Task: among 12 crystals of space group P-6m2, find one with a density of 12.3 g/cm³ ± 0.4 g/cm³. Each candidate is calculated separately with r2SCAN in VASP 6.6.1.

Already available for every candidate is its mean atomic mass:

| candidate | mean atomic mass (u) |
|---|---|
| Lu2ZrS2N2 | 76.19 |
| Cu3BiAs2P | 82.92 |
| Mg4As2S | 39.87 |
| La2BeSb2Se | 101.55 |
| CrMo2N3 | 47.65 |
| Zr2SO | 57.63 |
| PtRu7 | 112.82 |
| TaNb4P5 | 70.74 |
| TiTa2Nb2N5 | 66.56 |
| Ni4GeSn | 71.02 |
| Au2PdSn | 154.77 |
| Al2GaInS6 | 43.09 |

In earlier results for crystals of space group P-6m2, mean atomic masses and densities mostly rise together: a higher mean atomic mass, a higher density. The selection follows this trend.

1. The first candidate is Mg4As2S, with a density of 2.5 g/cm³.
2. Below the target. Next is Au2PdSn, whose mean atomic mass is higher at 154.77 u, with a result of 12.4 g/cm³.

This crystal is the one sought, and the search ends here.